Task: find the biaxial strain in the (001) plane that gave Mo2SeS3 (P2_1/m) a strain normal to the plane of 1.099 %, to within 0.100 %. The calculations were done with rev-vdW-DF2 in VASP. Calculations were limited to the settings -2.4, -1.2, +1.2 and +2.4 %.

We began at +1.2 % and obtained -0.510 %.

At this stage the value was too low. It is known that a crystal that is stretched in a plane usually gets thinner across it. The search therefore continued with -2.4 %, and the result was 1.109 %.

This fell within the tolerance, so the search was complete after two runs.